Using PBE in VASP, I searched for the biaxial strain in the (001) plane at which Sr2NbRuO6 (I4/m) has a density of 5.97 g/cm³, to within 0.01 g/cm³. The available runs cover 0, +0.75, +1.5 and +2.25 % and nothing in between.

At +2.25 % the result is 5.84 g/cm³.

With the value too low, I used what is known from physics: stretching a crystal usually lowers its density. That pointed me to +1.5 %, and the run gave 5.91 g/cm³.

The linear estimate from the last two points is +0.86 %. I take +0.75 % as the nearest available setting. It gives 5.97 g/cm³.

That is close enough, so no further runs were needed.